**Which share of Sn replaced by Ge gives Si3Sn (Fmm2) the wanted mean nearest-neighbour distance**

This entry tracks a search over share of Sn replaced by Ge for Si3Sn (Fmm2). The target is a mean nearest-neighbour distance of 2.374 Å within 0.004 Å, and each run uses PET-MAD-S 1.6 in UPET. Runs can be done at 0, 33.3, 66.7 and 100 % only.

Starting point 0 % yields 2.420 Å. With the starting run at the edge of the range and its value too high, all remaining candidates lie on one side. Result for 66.7 %: 2.382 Å. That step went the right way but not far enough, so the next run goes further, to 100 %. It gives 2.364 Å. Search ends without a match. The target of 2.374 Å lies between the results for 66.7 % and 100 %, which are neighbouring settings, but neither is within tolerance. Closest is 66.7 % at 2.382 Å. A straight line between the two results reaches the target at about 81 %.